I now ask what share of Mg replaced by Cd brings the lattice parameter a of MgZnO2 (P3m1) to 3.31 Å, allowing a tolerance of 0.01 Å. To find out, I carried out a series of PBEsol calculations in Quantum ESPRESSO. Calculations are available only at the following settings: 0, 33.3, 66.7 and 100 %.

A first calculation at 66.7 % yields 3.35 Å. The result exceeds the target. To learn which way to proceed, I ran a second calculation at 0 %, with the result 3.26 Å. A linear estimate from the last two results places the target near 37 %. I therefore ran at 33.3 %, the closest setting available, which gives 3.31 Å. That is close enough to 3.31 Å, and the search is complete.

Every run mentioned above is listed in the next table, in the sequence in which I carried them out.

| share replaced (%) | a (Å) |
|---|---|
| 66.7 | 3.35 |
| 0 | 3.26 |
| 33.3 | 3.31 |